## Screening crystals that contain rhodium for a desired density of states near the Fermi level

Which of 16 crystals that contain rhodium has a density of states near the Fermi level of 1.843 states/eV per atom, within a tolerance of 0.050 states/eV per atom? To answer this, the density of states near the Fermi level of individual candidates is calculated in turn with PBE in CP2K. For all candidates, the mean atomic mass is known in advance and is given below.

```
candidate           mean atomic mass (u)
RhRu5 (P-6m2)                        101
MnCd2Rh (Heusler)                     96
PtRh (P4/mmm)                        149
Al5CoRh4 (P4/m)                       61
Zn4Cu2AuRh (Pmmm)                     86
TiAlCoRh (P4mm)                       59
Co3Rh (Cu3Au type)                    70
ZnRh2Ge3 (Fmm2)                       82
HfAlCoRh (P4mm)                       92
RhO2 (fluorite)                       45
TaNbRhRu5 (Pmm2)                     110
LiIn2Rh (Heusler)                     85
TaCoRhRu (Pmmm)                      111
Ni2Rh (CdI2 type)                     73
AlCuPtRh (F-43m)                      97
Al2CuRh (P4/mmm)                      55
```

Among crystals that contain rhodium, a higher mean atomic mass has generally been found to accompany a higher density of states near the Fermi level in earlier results. The selection of candidates is guided accordingly.

The calculation for Co3Rh, taken first, gives 1.269 states/eV per atom. This value is too low, so a crystal with a higher mean atomic mass is considered next: RhRu5, whose mean atomic mass is 101 u. It gives 0.933 states/eV per atom. Against the expected tendency, RhRu5 takes the value further from the target. Evidently, the mean atomic mass does not determine the outcome on its own. To raise the result, a candidate with a higher mean atomic mass is selected, namely PtRh (149 u). It yields 1.829 states/eV per atom. With this result, the crystal sought has been found, the target of 1.843 states/eV per atom having been met after three runs.